Which of the crystals of three elements has the wanted band gap

The search covers 10 crystals of three elements, looking for a band gap of 1.36 eV give or take 0.07 eV. Each candidate is calculated in turn, with revPBE+D3(BJ) in VASP 6.6.1. Crystal structures were relaxed with PBEsol before these calculations. Each candidate's mean atomic mass is known beforehand. The values are as follows.

```
candidate  structure  mean atomic mass (u)
ZnCd2Se3        P3m1                 87.85
MgZnO2           R3m                 30.42
Si3GeO8           C2                 23.74
ZnCd2Te3          Cm                112.17
AlGa2N3           Pm                 34.74
GaAlN2          P3m1                 31.18
Li4PCl          R-3m                 15.70
AlIn3P4        I-42m                 61.92
ZnCd3Te4          Cm                114.13
Al5GaAs6        P31m                 54.51
```

Among crystals of three elements, a higher mean atomic mass has mostly gone with a smaller band gap in earlier results. The search uses this as a guide, within crystals of three elements.

First candidate: Si3GeO8. It gives 4.78 eV.

Above the target, so the search moves to a higher mean atomic mass. ZnCd3Te4, with 114.13 u, gives 0.95 eV.

A straight line through the last two results puts the target at a mean atomic mass of about 104.45 u. Of those left, ZnCd2Te3 comes nearest (112.17 u) and gives 0.93 eV.

The result for ZnCd2Te3 moved away from the target, against the rule of thumb. So mean atomic mass is not all that counts. The search continues. Since the value is too low, ZnCd2Se3 is chosen for its lower mean atomic mass of 87.85 u. Its result is 0.79 eV.

This breaks the rule of thumb, as ZnCd2Se3 lies further from the target. Mean atomic mass is not everything, so the search carries on. Since the value is too low, AlIn3P4 is chosen for its lower mean atomic mass of 61.92 u. Its result is 1.37 eV.

This crystal is the one sought. The search is complete after five runs.